### Screening crystals of space group R-3m for a given longitudinal speed of sound

This brief looks among 14 crystals of space group R-3m for one with a longitudinal speed of sound of 3.183 km/s, with a tolerance of 0.100 km/s. Runs use PBE in CP2K 2026.2, one candidate at a time.

The table below lists the mean nearest-neighbour distance of every candidate, taken from earlier calculations.

```
candidate	mean nearest-neighbour distance (Å)
Al2AsP	2.571
GaP	2.314
ScInN2	2.290
SiC	1.764
Sn2SeS	2.971
SrPbF4	2.561
AlCuTe2	2.836
Pb2TeSe	3.161
SiGe	2.394
Sn2TeSe	3.097
Ta2CS	2.304
Ge2SeS	2.761
NaInF4	2.218
KAsS2	2.769
```

Within crystals of space group R-3m, earlier results link a larger mean nearest-neighbour distance to a lower longitudinal speed of sound in most cases. I let this steer the search.

The search begins with Sn2TeSe, with a longitudinal speed of sound of 3.697 km/s. The result is above the target. Next is Pb2TeSe, whose mean nearest-neighbour distance is larger at 3.161 Å. It gives 3.149 km/s. This crystal meets the target, which ends the search after two runs.